### Finding a crystal with a chosen ionisation energy among films with (110) faces

Which of 10 films with (110) faces has an ionisation energy of 4.887 eV, within 0.200 eV? To find out, I calculated the ionisation energy for one candidate at a time. I used r2SCAN in the unnamed plane-wave code.

For each candidate, the mean nearest-neighbour distance is already known from earlier work. The table shows these values.

```
candidate       crystal structure    film  mean nearest-neighbour distance (Å)
LaNiBi(110)          half-Heusler   4.7 Å                                2.495
SiO2(110)                  C222_1   4.4 Å                                1.622
LiF(110)                rock salt   4.3 Å                                1.939
GaSb(110)             zinc blende  17.1 Å                                2.645
ZnS(110)              zinc blende  11.6 Å                                2.289
AlWO4(110)                   C2/m  14.5 Å                                1.870
TiO2(110)                  rutile  13.0 Å                                1.865
Mn2As2O7(110)                C2/m  15.7 Å                                1.760
Bi2SeO6(110)                 Ccce   5.3 Å                                1.863
Cs2TlMoF6(110)              Fm-3m  10.1 Å                                2.298
```

The choice of candidate follows earlier results. For films with (110) faces, the ionisation energy mostly falls as the mean nearest-neighbour distance rises.

The first crystal to be calculated is LiF(110). It gives 7.240 eV. This is too high. The next choice is LaNiBi(110), which has a larger mean nearest-neighbour distance of 2.495 Å. Its result is 3.279 eV. I drew a straight line through the last two results. It meets the target at a mean nearest-neighbour distance of roughly 2.269 Å. ZnS(110) is nearest to this, with 2.289 Å, and gives 6.319 eV. A linear estimate from the last two results gives a mean nearest-neighbour distance of about 2.386 Å. The closest remaining candidate is Cs2TlMoF6(110), at 2.298 Å. Its result is 3.544 eV. After four runs, no matching crystal was found. The search rule and the earlier results set the expected mean nearest-neighbour distance between 2.289 Å and 2.298 Å. However, no untried candidate has a mean nearest-neighbour distance in this interval. The nearest result belongs to Cs2TlMoF6(110), with a value of 3.544 eV.